## Finding the share of O replaced by S that gives Zr2HfTiO8 (C222) a target mean nearest-neighbour distance

Here the goal is a mean nearest-neighbour distance of 2.011 Å for Zr2HfTiO8 (C222), to within 0.003 Å, by adjusting the share of O replaced by S. I did the calculations with PBEsol in VASP. The only settings I can do runs at are 0, 25, 50, 75 and 100 %.

At 75 % the first calculation gives 2.201 Å. The value is above the target, and with a single point I can't tell the direction, so I tried 50 % next, which gives 2.094 Å. Linearly, the last two runs point to about 31 %. I used 25 %, the nearest available setting, which comes out at 2.020 Å. Right direction, not far enough. Going on to 0 % gives 2.005 Å. I ended up bracketing 2.011 Å between 0 % and 25 %. These are adjacent settings and neither gets within the tolerance. Of the two, 0 % comes closest at 2.005 Å, and linear interpolation puts the target at about 10 %.

To sum up, here is each run in the sequence I carried them out:

| share replaced (%) | mean nearest-neighbour distance (Å) |
|---|---|
| 75 | 2.201 |
| 50 | 2.094 |
| 25 | 2.020 |
| 0 | 2.005 |